Finding the thickness of a film with (10-10) faces that gives CdS (wurtzite) a target mean nearest-neighbour distance

Using MACE-MPA-0 in MACE 0.3.16, we looked for the thickness of a film with (10-10) faces at which the mean nearest-neighbour distance of CdS (wurtzite) equals 2.5321 Å to within 0.0020 Å. Only the settings 3.6, 7.3, 10.9 and 14.6 Å are available for runs, so the search is limited to these.

At 7.3 Å, the first calculation yields 2.5033 Å. Because the result is too low and the trend is not yet known, a second calculation follows at 10.9 Å, with 2.5210 Å. The last step went the right way but not far enough, so the next run goes further, to 14.6 Å. It gives 2.5333 Å. The result is within the tolerance, which completes the search after three runs.